The task is to find the biaxial strain in the (10-10) plane at which ScInS2 (P6_3/mmc) has a volume per atom of 22.27 Å³, to within 0.03 Å³. The answer is sought through HSE06 calculations in the unnamed code. Calculations are available at the following settings only: -1, -0.5, 0, +0.5 and +1 %.

The initial run is made at 0 % and gives 22.60 Å³.

The value so far is too high. Since stretching a crystal usually gives it more volume, the next setting is -0.5 %, which gives 22.44 Å³.

A straight line through the last two runs reaches the target at about -1.03 %. The nearest available setting, -1 %, gives 22.28 Å³.

This falls within the tolerance of the target, so the search ends.